The task is to find, among 10 crystals that contain selenium, a crystal with a minimum direct gap of 1.071 eV, to within 0.040 eV, calculating one candidate at a time with PBE in VASP 6.6.1. We already know the mean atomic mass of all the candidates:

```
candidate    structure  mean atomic mass (u)
Zr3HfSe8         P-42m                  90.3
BaSeO4           F-43m                  46.7
Mg2Zn2TeSe3         Cm                  68.0
HgPb3Se4          R-3m                 142.3
Mg2HgTe2Se       I-4m2                  97.2
Mg6ZnSnSe8        C2/m                  60.1
Mg2Hg2Te3Se       Pmm2                 113.9
Zn3Te2Se          Imm2                  88.4
Pb2SeS            Pmm2                 131.4
TlAg3Se2          C2/m                 114.3
```

Among earlier results for crystals that contain selenium, those with a higher mean atomic mass mostly have a smaller minimum direct gap, so that is what guides the choice here. First up is Mg6ZnSnSe8, which gives 1.433 eV. The result is too high, so a crystal with a higher mean atomic mass comes next: Zn3Te2Se, with a mean atomic mass of 88.4 u. It gives 0.918 eV. We're below the target, so we pick Mg2Zn2TeSe3, whose mean atomic mass of 68.0 u is lower. That gives 1.398 eV. Let me sum up where we are. The rule behind the search, together with the results in hand, narrows the mean atomic mass of the crystal we need to the range from 68.0 u to 88.4 u. None of the remaining untried candidates sits inside it, so the search stops here. The closest value we saw was 0.918 eV, and it belongs to Zn3Te2Se.